## Selecting from crystals of three elements by effective electron mass

The aim was to find, among 11 crystals of three elements, a crystal with an effective electron mass of 0.292 mₑ within 0.020 mₑ. Calculations used PBEsol in the unnamed plane-wave code, one candidate after another.

The table below lists the minimum direct gap of each candidate from earlier calculations.

| candidate | minimum direct gap (eV) |
|---|---|
| InAlN2 (P-3m1) | 1.50 |
| AuBiF4 (Cmmm) | 0.41 |
| ZnIn2F4 (I4/mmm) | 2.48 |
| Sc4InN5 (I4/m) | 1.45 |
| Ga2CdO4 (I-4) | 1.77 |
| Si3SnO8 (P3m1) | 3.22 |
| SrCu2S2 (I4/mmm) | 1.00 |
| AlIn3N4 (Pm) | 0.37 |
| Si3GeO8 (P312) | 4.61 |
| Cd6SeS5 (P-62m) | 0.51 |
| Sc3GaN4 (R-3m) | 1.50 |

The choice of candidates followed a trend from earlier results for crystals of three elements. In these, the minimum direct gap and the effective electron mass mostly rise together.

For AlIn3N4, the first candidate, the effective electron mass is 0.068 mₑ. To raise the result, we chose InAlN2, whose minimum direct gap is larger (1.50 eV). This gives 0.184 mₑ. A linear estimate places the target near a minimum direct gap of 2.55 eV. The closest remaining candidate is ZnIn2F4, with 2.48 eV, which gives 0.399 mₑ. A straight line through the last two results puts the target at a minimum direct gap of about 1.99 eV. Of the remaining candidates, Ga2CdO4 comes nearest (1.77 eV). It gives 0.255 mₑ. The search ended without a match. From the results so far and the search rule, the wanted crystal should have a minimum direct gap between 1.77 eV and 2.48 eV. None of the untried candidates lies in this range. The closest result was that of Ga2CdO4, with 0.255 mₑ.